At which pressure does the volume per atom of SrSnBr4 (P4/nmm) reach 31.20 Å³, within 0.20 Å³? Calculations with r2SCAN+rVV10 in the unnamed code can answer this. Runs were possible at a fixed set of settings only. These were 0, 1, 2, 3 and 4 GPa.

At 3 GPa, the calculation gives 28.00 Å³. The search tries 2 GPa next and gets 28.83 Å³. The reason for this choice is simple. The value was too low, and pressure lowers the volume per atom. Draw a straight line through the last two points. It reaches the target near -0.9 GPa. At 0 GPa, the nearest option, the result is 31.09 Å³. Done. At 0 GPa, we get 31.09 Å³. In total, the search needed three runs.